Which thickness of a film with (110) faces puts the density of states near the Fermi level of GaCo (CsCl type) at 0.849 states/eV per atom, allowing 0.010 states/eV per atom either way? Runs with r2SCAN+rVV10 in VASP 6.6.1 provide the answer. A separate method, PBE, was used to relax the structures first. Runs were possible at a fixed set of values, namely 6.1, 8.2, 10.2 and 12.2 Å.

The first run, at 8.2 Å, gives 0.690 states/eV per atom. So far the value is too low. To learn which way to move, we also run at 12.2 Å. That gives 0.552 states/eV per atom.

The step took the value further from the target. So we try 6.1 Å, on the opposite side. There the value is 0.846 states/eV per atom. The value falls within the tolerance. With three runs, the search is complete.